The mean nearest-neighbour distance of KNaAl2Te4 (I422) is to reach 2.8629 Å, within 0.0040 Å, by choice of the strain along [001] under uniaxial stress. Runs use PBEsol in VASP 6.6.1. Runs are possible only at the following settings: -3, -1.5, 0, +1.5 and +3 %.

Starting at 0 % gives 2.8444 Å.
So far the result is too low, and because stretching a crystal usually moves its atoms apart, the search moves to +1.5 %: 2.8622 Å.
The result is within the tolerance, and the search stops.